The aim here is to find the strain along [1-100] under uniaxial stress for which GaAlAs2 (R3m) has a mean nearest-neighbour distance of 2.4706 Å, within 0.0020 Å, using PET-OMat-S calculations in UPET. Runs are limited to -3, -1.5, 0, +1.5 and +3 %, and no intermediate settings are available.

The first run, at +1.5 %, gives 2.4870 Å.

Physically, stretching a crystal usually moves its atoms apart. As the value so far is too high, the next run was made with -1.5 %, which yields 2.4709 Å.

The result is within the tolerance of the target value, so no further runs are needed.